Among 12 crystals of space group P4/mmm, I want the one whose formation energy comes to -3.086 eV/atom within 0.100 eV/atom. The formation energy is calculated with PBEsol in GPAW, candidate by candidate. For each candidate the mean nearest-neighbour distance is already known from earlier calculations, as follows.

\begin{tabular}{lr}
\hline
candidate & mean nearest-neighbour distance (Å) \\
\hline
MgPbSeS & 2.84 \\
Al2InF9 & 1.87 \\
Fe4Co3Ni & 2.43 \\
Al9CuAg2 & 2.79 \\
Al4Ni3Ag & 2.52 \\
Rb2GeSnBr6 & 2.98 \\
SrCdO2 & 2.44 \\
Sr2TiBiO6 & 2.15 \\
Al6AuSn & 2.84 \\
TaBrO2 & 2.10 \\
CsRbMg2F6 & 2.22 \\
TaSiGe & 2.71 \\
\hline
\end{tabular}

In earlier results for crystals of space group P4/mmm, mean nearest-neighbour distances and formation energies mostly rise together, a larger mean nearest-neighbour distance with a higher formation energy. That guides which candidate I try.

For Fe4Co3Ni, the first candidate, the formation energy is 0.004 eV/atom. The result is too high. Next is Al2InF9, with a mean nearest-neighbour distance of 1.87 Å, which is smaller. It gives -3.064 eV/atom. This crystal meets the target of -3.086 eV/atom, and the search is over.